Finding the share of N replaced by As that gives GaN (zinc blende) a chosen volume per atom

At which share of N replaced by As does the volume per atom of GaN (zinc blende) reach 19.58 Å³, to within 0.60 Å³? We answer this with r2SCAN calculations in the unnamed plane-wave code. The set of possible settings is limited to 0, 25, 50, 75 and 100 %.

Our first run is at 50 %. It yields 16.44 Å³. Too low so far, and with one point the direction is unknown. The run at 25 % gives 13.83 Å³. A linear estimate from the last two runs puts the target near 80 %. We run at 75 %, the closest setting available, and get 19.40 Å³. This result is close enough to 19.58 Å³, so we stop here.

All of the runs mentioned so far are collected below in the order they were made.

| share replaced (%) | volume per atom (Å³) |
|---|---|
| 50 | 16.44 |
| 25 | 13.83 |
| 75 | 19.40 |